The search covers 13 crystals that contain zinc and looks for an effective electron mass of 0.337 mₑ within 0.010 mₑ. Each candidate is calculated in turn with LDA in SIESTA.

The band gap of every candidate is known from earlier calculations and is listed below.

```
candidate	structure	band gap (eV)
ZnAl4CdO8	F-43m	3.449
Zn6Te5Se	P31m	1.165
ZnHg2PbTe4	R3m	0.502
Zn2AlAgSe2S2	Fmm2	1.556
MgZn2GaInO6	Pm	1.073
Zn7SeS6	Imm2	2.037
Mg2ZnCdO4	P4/mmm	0.342
MgZn2CdO4	R3m	0.436
ZnAlPS	R3m	2.059
MgZr4ZnO10	Amm2	4.178
ZnAlGa3CdO8	R3m	2.454
Zn6Se5S	P3m1	1.561
Mg2Zn5CdO8	Cm	0.989
```

The choice is guided by earlier results for crystals that contain zinc: a larger band gap there mostly comes with a larger effective electron mass.

The search starts with Mg2ZnCdO4, whose effective electron mass comes out as 0.221 mₑ. The result lies below the target, so the search moves to a larger band gap. ZnHg2PbTe4, at 0.502 eV, gives 0.109 mₑ. For ZnHg2PbTe4, the result moved the wrong way despite its band gap, so the rule of thumb is not exact. The search goes on. To raise the result, Zn6Te5Se is tried, with a larger band gap of 1.165 eV. It gives 0.091 mₑ. The result for Zn6Te5Se moved away from the target, against the rule of thumb, so band gap is not all that counts. The search continues. To raise the result, Zn7SeS6 is tried, with a larger band gap of 2.037 eV. It gives 0.159 mₑ. Next, with a larger band gap: ZnAlGa3CdO8 (2.454 eV), giving 0.254 mₑ. Since the value is too low, the next candidate is ZnAl4CdO8, whose band gap is larger (3.449 eV). Result: 0.338 mₑ. This is the crystal being looked for. The search ends after six runs.